Target for this search: a Young's modulus of 77.74 GPa, within 3.00 GPa, among 10 crystals of space group R-3m that contain silver. Candidates are calculated in turn with EAM in LAMMPS. Earlier calculations already provide volume per atom for all candidates, summarised in this table.

```
candidate  volume per atom (Å³)
Al7Ag                     16.62
Co4Ag3Pd                  13.99
Ag2Au5                    16.87
Ag6Au7                    17.81
Ti2Co3Ag                  14.46
Cu2AgPt                   13.86
AgW3                      16.60
Co2Ni2Ag                  12.40
Ag3Au2                    16.83
NiAg                      14.55
```

Guiding the choice is a rule from earlier results for crystals of space group R-3m that contain silver: as volume per atom rises, Young's modulus mostly falls.

Starting with Ag6Au7, the calculation gives 64.97 GPa. The value lies below the target. A candidate with a smaller volume per atom is needed. Ag3Au2, at 16.83 Å³, gives 91.06 GPa. From the last two results, a straight line points to a volume per atom of about 17.33 Å³. Closest to that is Ag2Au5, with 16.87 Å³, which gives 86.52 GPa. After three runs, the search has not found the wanted crystal. The results so far, together with the rule that guided the search, place its volume per atom between 16.87 Å³ and 17.81 Å³, yet none of the untried candidates falls in that range. The closest result came from Ag2Au5, with 86.52 GPa.